The question here is at which strain along [010] under uniaxial stress the band gap of B8PN7 (Pm) reaches 3.77 eV, within 0.03 eV. We answer it with GFN1-xTB calculations in tblite. Calculations are possible at -1.6, -0.8, 0, +0.8 and +1.6 %, and at no other settings.

Our first setting is 0 %, which gives 3.96 eV.
That is too high, and one run does not tell us which way to go, so we try +1.6 % next. It gives 4.27 eV.
Drawing a straight line through the last two points puts the target near -0.98 %. We run at -0.8 %, the closest setting we can use, and get 3.78 eV.
This is within the tolerance of the target, so the search stops here.